Which of the crystals that contain indium has the wanted Sommerfeld coefficient

This entry searches 11 crystals that contain indium for one with a Sommerfeld coefficient of 1.445 mJ/(K²·mol of atoms), allowing 0.100 mJ/(K²·mol of atoms). I calculate candidates in turn with PBEsol+DMFT, using w2dynamics 1.1.5 on the bands of Quantum ESPRESSO 7.5. These calculations start from structures relaxed earlier with r2SCAN. The DMFT results are for the paramagnetic state at 600 K.

Earlier calculations provide the quasiparticle mass enhancement for all candidates, listed here.

\begin{tabular}{lr}
\hline
candidate & mass enhancement \\
\hline
In3Ni2Ag (Cmmm) & 1.21 \\
InNiAuSn (P3m1) & 1.13 \\
In2Rh (antifluorite) & 1.06 \\
InAuPd2 (P4/mmm) & 1.01 \\
InAu2Pd (P4/mmm) & 1.01 \\
In2Ru (P4/mmm) & 1.14 \\
HfInIrRu (F-43m) & 1.10 \\
In3NiCu (P3m1) & 1.08 \\
InNiAu2 (P4/mmm) & 1.48 \\
Nb15In (Pm-3m) & 1.12 \\
Co3InN (Pm-3m) & 2.16 \\
\hline
\end{tabular}

For crystals that contain indium, earlier results suggest that a larger quasiparticle mass enhancement mostly goes with a larger Sommerfeld coefficient, and the choice of candidates follows this.

1. Starting with InAu2Pd, the Sommerfeld coefficient is 0.943 mJ/(K²·mol of atoms).
2. The result is below the target. I turn to a crystal with a larger quasiparticle mass enhancement, In3NiCu (1.08), which gives 0.569 mJ/(K²·mol of atoms).
3. Against the tendency, In3NiCu moved the value away from the target. Quasiparticle mass enhancement is clearly not all that counts. I continue. Since the value is too low, a larger quasiparticle mass enhancement is needed. In3Ni2Ag has 1.21 and gives 1.370 mJ/(K²·mol of atoms).

This is the crystal that was looked for, so the search ends here.